### Finding the strain along [110] under uniaxial stress that gives La2AsN (P4/mmm) a chosen volume per atom

At which strain along [110] under uniaxial stress does the volume per atom of La2AsN (P4/mmm) reach 23.58 Å³, within 0.03 Å³? Calculations with PBEsol+D3 in SIESTA answer this. Calculations are available only at the following settings: -1.2, 0, +1.2 and +2.4 %.

The search begins at 0 %, where the result is 23.40 Å³. The value so far is too low. Since stretching a crystal usually gives it more volume, the next setting should lie on the side this indicates, so we try +1.2 %. It gives 23.60 Å³. This is within the tolerance of the target, so the search ends here.